# Finding the strain along [0001] under uniaxial stress at which AlGaIn2O6 (R3) reaches a target band gap

Calculations with PBE in VASP were used to determine the strain along [0001] under uniaxial stress at which AlGaIn2O6 (R3) attains a band gap of 1.91 eV, within 0.01 eV. Within this study, runs can be made at 0, +1, +2 and +3 % and at no other setting.

Starting from 0 %, we obtain 1.94 eV. +2 % was tried next, because the first run, made at the end of the range of settings, gave a value that was too high and left candidates on one side only. It gave 1.89 eV.

From a straight line through the two most recent points, the target lies at roughly +1.2 %. At +1 %, the closest setting available, we obtain 1.92 eV. No further settings were tried, as this value falls within the tolerance. The search thus required three runs.

For completeness, the table below gives every run described above in chronological order.

```json
[
  {"strain (%)": 0, "band gap (eV)": 1.94},
  {"strain (%)": 2, "band gap (eV)": 1.89},
  {"strain (%)": 1, "band gap (eV)": 1.92}
]
```